Screening crystals that contain silicon for a specified band gap

Which of 10 crystals that contain silicon has a band gap of 6.1 eV, within 0.2 eV? The band gap is calculated with revPBE in SIESTA, one candidate at a time.

The table gives the mean nearest-neighbour distance of every candidate from earlier calculations.

```
candidate,structure,mean nearest-neighbour distance (Å)
SiGe,rock salt,2.6525
SiO2,I-42d,1.6447
ZrSi2N4,Pm,1.8113
Si3N4,P6_3/m,1.7546
Ni2PtRuSi2Ge2,P1,2.3955
SiC,zinc blende,1.9082
NiPt3Si4,Pm,2.4060
ZrTi3Si2Ge2,Pm,2.5739
HfCdSi2O7,C2,1.7435
ZrV3Si2Ge2,Pm,2.5194
```

Within crystals that contain silicon, earlier results show mean nearest-neighbour distance and band gap mostly moving in opposite directions, a larger mean nearest-neighbour distance with a smaller band gap. This guides the search.

The search starts with ZrTi3Si2Ge2, which gives 0.0 eV. The value lies below the target, so SiO2 is chosen for its smaller mean nearest-neighbour distance, 1.6447 Å. It yields 6.2 eV. The result is within the tolerance. This crystal is the one sought, found after two runs.